Which of the crystals that contain iron has the wanted volume per atom

The aim is to find, among 11 crystals that contain iron, one with a volume per atom of 15.6 Å³, within 0.5 Å³. Candidates are calculated one by one with PBE in VASP. Known mean atomic mass of the candidates:

```
candidate      structure  mean atomic mass (u)
Sm4CdFe            F-43m                128.28
Tm2FeOs2Si10      P4/mbm                 70.33
FeCoNi2           P4/mmm                 58.04
Hf2Fe3Si2P2         Cmce                 71.40
Fe4Ni2Ge5           C2/m                 63.99
BaFe3Ni6P5      P6_3/mmc                 54.13
FeNi2Rh             P3m1                 69.04
NdMg12Fe12Ag4        R3m                 53.02
FePt2Ir          Heusler                159.56
Ca5Sm2Fe4Sn13       P4/m                 94.49
Fe3Co2NiB2          P2_1                 45.71
```

Among crystals that contain iron, a higher mean atomic mass has mostly gone with a larger volume per atom in earlier results. The choice follows this trend. The first candidate is BaFe3Ni6P5, with a volume per atom of 13.2 Å³. Since the value is too low, Tm2FeOs2Si10 is tried next for its higher mean atomic mass of 70.33 u. It gives 15.6 Å³. This crystal meets the target of 15.6 Å³, and the search ends after two runs.